In this exercise, the shear modulus of 15 crystals that contain sulfur is calculated one candidate at a time, using SevenNet-0+D3(BJ) in SevenNet 0.13.0, until one comes within 0.90 GPa of 10.32 GPa.

The following table gives the volume per atom for each candidate, as found in earlier calculations.

| candidate | volume per atom (Å³) |
|---|---|
| Bi4Se3S3 (C2/m) | 27.0 |
| In2HgS4 (I-4) | 25.5 |
| Sc2ZnSe2S2 (Cmm2) | 25.7 |
| HfPtS4 (P2/m) | 18.8 |
| BaHfSO2 (P4/mmm) | 17.9 |
| WMo3S8 (Pmm2) | 17.1 |
| Hf3Se2S4 (P-3m1) | 22.2 |
| Sb4Te2Se3S (Cm) | 27.8 |
| Mg2ZnCdS4 (P3m1) | 22.3 |
| Zr3HfSe6S2 (Pm) | 23.6 |
| Mo2TeS3 (Imm2) | 19.5 |
| Zn5Te2Se2S (R3m) | 24.1 |
| RbKS (P4/nmm) | 33.0 |
| Hf3TiS8 (P2/m) | 20.6 |
| Al2GaInS6 (R3) | 18.3 |

In earlier results for crystals that contain sulfur, crystals with a larger volume per atom have usually had a lower shear modulus. The search makes use of this trend. For Mg2ZnCdS4, the first candidate, the calculated shear modulus is 19.23 GPa. To bring the value down, we pick a crystal with a larger volume per atom: Zn5Te2Se2S, at 24.1 Å³. This gives 18.32 GPa. The value lies above the target, and the next choice is therefore Bi4Se3S3, with a larger volume per atom of 27.0 Å³. Its result is 15.36 GPa. A linear estimate from the last two results suggests a volume per atom of about 31.9 Å³. Among those left, RbKS is nearest, with 33.0 Å³. Its result is 9.91 GPa. As this falls within the tolerance, the search ends with this crystal, after four runs in total.